Which biaxial strain in its plane gives PtSeS (single layer) a film height of 2.55 Å, within 0.01 Å? Calculations with PBEsol in VASP settle this. We can run the calculations only at -0.8, 0, +0.8 and +1.6 %.

At +0.8 %, the first calculation yields 2.49 Å.

This is too low, and one run does not show which way to go, so we try −0.8 % next. It gives 2.55 Å. This meets the target of 2.55 Å within the tolerance, which ends the search after two runs.